A wanted band gap among crystals that contain phosphorus

Question: which of 12 crystals that contain phosphorus reaches a band gap of 2.319 eV, within 0.200 eV? I answer it one calculation at a time, with HSE06@PBE in GPAW. All structures had been relaxed with PBEsol first. Each candidate with its known mean atomic mass:

\begin{tabular}{lrr}
\hline
candidate & structure & mean atomic mass (u) \\
\hline
Al2Ga4PN5 & P1 & 36.2 \\
Ga2BP3 & I-4m2 & 40.5 \\
Al2In2AsP3 & Fmm2 & 56.4 \\
LiP2HO6 & R32 & 16.6 \\
Li3P & P6/mmm & 12.9 \\
Al5AsP4 & Imm2 & 33.4 \\
Ga2AsP & I-42d & 61.3 \\
BaSrP4O12 & P2/m & 30.0 \\
K4ZnP2 & R-3m & 40.5 \\
LiMgP & half-Heusler & 20.7 \\
Al4Sb3P & P-43m & 63.0 \\
NaLaZn2Cd2P4 & Pm & 64.1 \\
\hline
\end{tabular}

My choice follows earlier results for crystals that contain phosphorus, in which the band gap is mostly smaller where the mean atomic mass is higher.

I begin with Al2In2AsP3 and get a band gap of 2.043 eV. That is below the target. Next is Ga2BP3, with a lower mean atomic mass of 40.5 u. Result: 1.388 eV. The result for Ga2BP3 moved away from the target, against the rule of thumb. So the mean atomic mass is not all that counts. I continue. Since the value lies below the target, the search moves to a lower mean atomic mass and takes BaSrP4O12 (30.0 u), which yields 7.034 eV. That is above the target. Next is Al2Ga4PN5, with a higher mean atomic mass of 36.2 u. Result: 2.467 eV. This crystal fits, which ends the search.